A wanted minimum direct gap for Mo2Se3S (P-3m1) by adjusting the biaxial strain in the (0001) plane

Sought: the biaxial strain in the (0001) plane that brings the minimum direct gap of Mo2Se3S (P-3m1) to 1.29 eV, within 0.02 eV. Each run uses LDA in CP2K. The structures used here had earlier been relaxed with PBE+D3(BJ). The choice is limited to -1.6, -0.8, 0, +0.8 and +1.6 %, since calculations are possible at these settings and at no others.

First, 0 %: the run gives 1.46 eV.

Too high, but the direction is not yet clear from a single run. A second run at +1.6 % gives 1.30 eV.

This is within the tolerance. The search is complete after two runs.